At what biaxial strain in the (001) plane does the birefringence of NaTi2BiO6 (P4mm) reach -0.0795, to within 0.0020? We answer this with LDA calculations in VASP 6.6.1. Since calculations could be done at 0, +0.5, +1 and +1.5 % only, the question must be answered among these values.

Starting at 0 %, we find -0.0884. The first run used a setting at the end of the available range, and its result was too low. Only settings on one side therefore remain, and the next to try is +0.5 %, which gives -0.0791.

The result is therefore acceptable and no further runs are needed. If we interpolate between the runs, we find that precisely -0.0795 corresponds to about +0.478 %.